# Matching a desired formation energy across crystals of three elements

The question here is which of 11 crystals of three elements has a formation energy of -1.576 eV/atom, within 0.100 eV/atom, with the formation energy calculated for one candidate at a time at the HSE06 level in the unnamed plane-wave code. The mean nearest-neighbour distance of each candidate is known from earlier calculations and is listed in the following table.

| candidate | structure | mean nearest-neighbour distance (Å) |
|---|---|---|
| Co2IrSn3 | Cmmm | 2.612 |
| VMoN | Imma | 2.017 |
| NaBF4 | Cmcm | 1.552 |
| ZnGeO3 | R3c | 1.891 |
| ScAgS2 | P-42_1m | 2.552 |
| TaWN2 | P3m1 | 1.953 |
| GaCuTe2 | I-42d | 2.607 |
| LaNbO4 | C2/c | 1.961 |
| CdGeSe2 | P4/mmm | 2.818 |
| MgTiN2 | P3m1 | 2.016 |
| HfTaGe | I4/mmm | 2.757 |

For crystals of three elements, earlier results show that the mean nearest-neighbour distance and the formation energy mostly rise together, with a larger mean nearest-neighbour distance usually coinciding with a higher formation energy, and the search made use of this. Beginning with MgTiN2, one obtains a formation energy of -1.297 eV/atom. The value lies above the target, which points to a candidate whose mean nearest-neighbour distance is smaller. For ZnGeO3, with 1.891 Å, the result is -1.568 eV/atom. The crystal thus satisfies the requirement, and the search concluded after two runs.